## Which shear strain between [001] and [110] gives GeO2 (rutile) the wanted minimum optical phonon frequency

At what shear strain between [001] and [110] does the minimum optical phonon frequency of GeO2 (rutile) reach 129.48 cm⁻¹, within 1.00 cm⁻¹? Calculations with PBEsol in CP2K 2026.2 answer this. Calculations can be run at 0, +2.25, +4.5 and +6.75 % and at no other settings.

The search starts at 0 %. The result there is 199.56 cm⁻¹. The search began at the end of the range. That first value was too high. So the remaining settings all lie on one side. Next comes +2.25 %, which gives 132.71 cm⁻¹. The last step went the right way but not far enough. The next run is at +4.5 %, further on. It gives 130.06 cm⁻¹. The result meets the target within the tolerance. No further runs are needed.